Among 11 films that contain phosphorus, which one comes to a minimum direct gap of 1.553 eV, within 0.080 eV? To find out, r2SCAN calculations are run in the unnamed code, one crystal at a time. The table below collects the mean nearest-neighbour distance for every candidate, as found in earlier calculations.

| candidate | crystal structure | film | mean nearest-neighbour distance (Å) |
|---|---|---|---|
| SrCaCu2P2(11-20) | P-3m1 | 4.0 Å | 2.422 |
| In5Sb2P3(11-20) | R3m | 6.5 Å | 2.625 |
| ZnAlPS(11-20) | – | 13 Å, P at the surface | 2.297 |
| ScPO4(100) | I-4 | 14.3 Å | 1.593 |
| AlGa4P5(11-20) | R3m | 3.9 Å | 2.279 |
| Al5As2P3(010) | Imm2 | 9.8 Å | 2.372 |
| LaZnPO(100) | P4/nmm | 8.0 Å | 2.327 |
| AlGa2SbP2(010) | – | 12 Å, Sb at the surface | 2.378 |
| Ca2PN3(001) | Cmce | 16.8 Å | 1.886 |
| BP(11-20) | wurtzite | 7.9 Å | 1.909 |
| MgGeP2(010) | Pna2_1 | 4.1 Å | 2.279 |

For films that contain phosphorus, earlier results suggest that mean nearest-neighbour distance and minimum direct gap move in opposite directions: a larger mean nearest-neighbour distance usually means a smaller minimum direct gap. This is how the candidates are chosen.

The first candidate is SrCaCu2P2(11-20), with a minimum direct gap of 1.221 eV. That is below the target, so the next candidate has a smaller mean nearest-neighbour distance: ZnAlPS(11-20), at 2.297 Å. It gives 2.391 eV. The linear estimate from the last two results is a mean nearest-neighbour distance of about 2.387 Å. The closest remaining candidate is AlGa2SbP2(010) (2.378 Å). It gives 0.950 eV. Through the last two results a straight line suggests a mean nearest-neighbour distance near 2.344 Å. LaZnPO(100), at 2.327 Å, is the nearest of the remaining candidates and gives 1.626 eV. That matches the target 1.553 eV within the tolerance, and the search ends after four runs.